# Selecting one of the crystals of space group C2 by its effective hole mass

The question is which of 11 crystals of space group C2 has an effective hole mass of 0.551 mₑ, within 0.060 mₑ. I calculate the effective hole mass with r2SCAN in the unnamed plane-wave code, one candidate at a time. The candidates and their band gaps, taken from earlier calculations, are listed below.

| candidate | band gap (eV) |
|---|---|
| Ga2Cu2Te3S | 0.77 |
| YSc4InN6 | 1.12 |
| Ga3In2N5 | 1.01 |
| YSc4AlN6 | 0.66 |
| Mg2ZnCd2HgTe6 | 1.36 |
| GaPSe2S2 | 2.17 |
| YSc4GaN6 | 0.88 |
| Na3LiNb4O12 | 4.19 |
| Y2TaNbO8 | 4.16 |
| Al2Cu2SeS3 | 2.02 |
| Cu2B2SeS3 | 1.80 |

For crystals of space group C2, earlier results link a larger band gap to a larger effective hole mass in most cases. That guided which candidate I took.

First run: Ga2Cu2Te3S, giving 0.243 mₑ. Since the result is below the target, I picked a crystal with a larger band gap: Ga3In2N5, at 1.01 eV. It gives 0.274 mₑ. The value lies below the target, which points to a larger band gap. The next candidate is YSc4InN6, with 1.12 eV, and it yields 0.477 mₑ. That is too low, so the next candidate should have a larger band gap. I chose Mg2ZnCd2HgTe6, whose band gap is 1.36 eV. It gives 0.267 mₑ. The result for Mg2ZnCd2HgTe6 moved away from the target, against the rule of thumb, so band gap is not the only factor. I continue the search. Since the result is below the target, I picked a crystal with a larger band gap: Cu2B2SeS3, at 1.80 eV. It gives 0.510 mₑ. This crystal meets the criterion, so I stopped after five runs.